The question here is at which pressure the mean nearest-neighbour distance of CaTi2PbO6 (P4/mmm) reaches 2.094 Å, within 0.001 Å, and we answer it with PBEsol calculations in GPAW. Now, runs can be done at 0, 2, 4 and 8 GPa, but not at any other setting.

The first run is at 0 GPa, and it comes out at 2.102 Å. The value so far is too high, and since pressure usually brings the atoms closer together, the next setting to try is 2 GPa, which gives 2.094 Å. This lands close enough to 2.094 Å, so we are done after two runs.